The aim is a shear modulus of 74.31 GPa, within 4.00 GPa, among 11 crystals of space group I4/mmm. Each candidate gets its own HSE06 calculation in the unnamed plane-wave code.

The table below collects the volume per atom of each candidate, known from previous calculations.

```
candidate   volume per atom (Å³)
InNiSn                    19.270
NbAl5Ni2                  13.809
V2Ga                      13.624
Al4Co2RhRu                12.158
V2Al                      13.888
Nb2Ru                     16.314
TaPt2                     16.048
Zr2N2O                    17.608
TaNbGe                    17.188
WGe2                      14.941
Cr2Al                     12.201
```

Among crystals of space group I4/mmm, a larger volume per atom has mostly gone with a lower shear modulus in earlier results, so the choice is made with that in mind.

1. Starting with InNiSn, the result is 45.90 GPa.
2. Below target, so the next pick is Zr2N2O, whose volume per atom, 17.608 Å³, is smaller. Result: 43.16 GPa.
3. The result for Zr2N2O moved away from the target, against the rule of thumb, so volume per atom is not all that counts. The search goes on. With the value too low, TaPt2 comes next for its smaller volume per atom of 16.048 Å³, and it gives 85.67 GPa.
4. A linear estimate from the last two results places the target near a volume per atom of 16.465 Å³. The closest remaining candidate is Nb2Ru (16.314 Å³), which gives 71.52 GPa.

Close enough to 74.31 GPa. This crystal is the one, found after four runs.